Here's a search for the share of C replaced by Cl at which NbC (rock salt) has a lattice parameter a of 4.5474 Å (tolerance 0.0100 Å). All runs are LAK, done in VASP. The calculations can only be done at 0, 6.25, 12.5 and 25 %. Any answer has to come from that set.

The first run, at 12.5 %, gives 4.6449 Å. The value is above the target, but a single run doesn't show the direction. A second run at 25 % gives 4.7349 Å.

That went the wrong way, so the next setting is 0 %, on the opposite side. It comes out at 4.5410 Å. That sits within the tolerance of the target, so no further runs are needed. Total: three runs.

Below is the full list of runs, in the same order as they were carried out.

| share replaced (%) | a (Å) |
|---|---|
| 12.5 | 4.6449 |
| 25 | 4.7349 |
| 0 | 4.5410 |